The task is to find the thickness of a film with (001) faces at which YSb (rock salt) has a work function of 4.145 eV, to within 0.010 eV. The calculations use r2SCAN+rVV10 in VASP 6.6.1. The calculations can be set up for the following settings and no others: 9.2, 12.2, 15.3 and 18.4 Å.

The first run, at 9.2 Å, gives 3.892 eV. The first result, taken at an end of the range, was too low. This leaves only one direction open. Running with 15.3 Å gives 4.146 eV. The deviation from the target of 4.145 eV is within the tolerance, so no further runs are needed.